To find a crystal with a change in volume per atom of 0.40 %, within 0.10 %, among 14 cadmium-doped crystals, we calculate the change in volume per atom of the candidates one by one, with PBEsol in VASP 6.6.1. From earlier calculations we already know the distance to the site's neighbours of every candidate. They are collected here.

| candidate | crystal structure | defect | mean distance to neighbours (Å) |
|---|---|---|---|
| AgAu | R-3m | Cd-doped, cell of 32 atoms | 2.8948 |
| Mg2Sc | P6_3/mmc | Cd-doped, cell of 24 atoms | 3.1709 |
| Al4RuMo | Cmmm | Cd-doped, cell of 36 atoms | 2.9060 |
| Li5In4 | P-3m1 | Cd-doped, cell of 36 atoms | 3.0747 |
| AlSb | zinc blende | Cd-doped, cell of 54 atoms | 2.7519 |
| Sb | R-3m | Cd-doped, cell of 32 atoms | 3.0593 |
| Zn4GeSnO8 | F-43m | Cd-doped, cell of 28 atoms | 2.2479 |
| Al2GaInSb4 | Cm | Cd-doped, cell of 32 atoms | 2.7590 |
| GaAlP2 | R3m | Cd-doped, cell of 32 atoms | 2.4964 |
| In2Ag9Au | P4/mmm | Cd-doped, cell of 24 atoms | 2.9118 |
| Al2CuAu | P2_1/m | Cd-doped, cell of 32 atoms | 2.8321 |
| GaInAsN | P3m1 | Cd-doped, cell of 36 atoms | 2.3320 |
| Sc4InN5 | I4/mmm | Cd-doped, cell of 50 atoms | 2.3544 |
| LiH2N | I-4 | Cd-doped, cell of 32 atoms | 2.2985 |

Among cadmium-doped crystals, a larger distance to the site's neighbours has mostly gone with a smaller change in volume per atom in earlier results. We use this to decide which candidate to try.

For Cd-doped In2Ag9Au, the first candidate, the change in volume per atom is −0.33 %. Too low. The next candidate, Cd-doped AgAu, has a smaller distance to the site's neighbours of 2.8948 Å and gives 0.45 %. That matches the target of 0.40 %, so this crystal is the one sought.